# Search over share of Si replaced by C for a target transverse speed of sound in Si (diamond)

The question here is at which share of Si replaced by C the transverse speed of sound of Si (diamond) reaches 7.50 km/s, within 0.40 km/s. We answer it with calculations using PBEsol in VASP 6.6.1. Calculations are available only at the following settings: 0, 12.5, 50, 75 and 100 %.

Starting at 100 %, we obtain 12.19 km/s. The first run was made at an extreme setting, and the result was above the target. Only one side of the range is left to try. With 75 % the value is 8.88 km/s.

That moved in the right direction but fell short, so we go on to 50 % and get 7.63 km/s. Since this is within the tolerance, the search is complete.